We require the biaxial strain in the (001) plane that brings the strain normal to the plane of ScFeAu2O4 (C2/m) to -0.3 % (tolerance 0.1 %). Runs were made with VASP at the r2SCAN level. The settings that can be calculated are -1, -0.5, +0.5 and +1 %. Values in between cannot be run.

Starting at +1 %, the value obtained is -0.6 %. It is known that a crystal that is stretched in a plane usually gets thinner across it. As the present value is too low, the next run uses -0.5 %, which returns 0.3 %. A straight line through the last two runs suggests +0.50 %. The nearest setting that can be used is +0.5 %, giving -0.3 %. The result is within tolerance of the target of -0.3 %, and the search closes here.